## The effective electron mass of crystals of space group P-42m and the choice of a candidate

The search is for a crystal among 11 crystals of space group P-42m whose effective electron mass is 0.30 mₑ, within 0.03 mₑ. Candidates are calculated one at a time with PBEsol in VASP 6.6.1.

The table below lists the band gap of each candidate, taken from calculations made earlier.

| candidate | band gap (eV) |
|---|---|
| Al4SbAs2P | 0.5 |
| ZrHf3O8 | 4.4 |
| YGa2InN4 | 0.9 |
| Li8SO3 | 2.5 |
| Zn2CdHgTe4 | 0.4 |
| Li2HgI4 | 1.5 |
| AlGa2BN4 | 2.9 |
| CaAl2Te4 | 1.1 |
| ZrHf2SiO8 | 3.9 |
| YAl2GaN4 | 1.8 |
| ScAl2GaN4 | 3.0 |

For crystals of space group P-42m, previous results indicate that the effective electron mass is mostly larger where the band gap is larger. The search uses this to select candidates.

The first candidate is ZrHf3O8, whose effective electron mass comes out as 0.85 mₑ.

The result is too high. The next candidate therefore has a smaller band gap: AlGa2BN4, at 2.9 eV, which gives 0.29 mₑ.

The value matches 0.30 mₑ within the tolerance, so this is the crystal sought.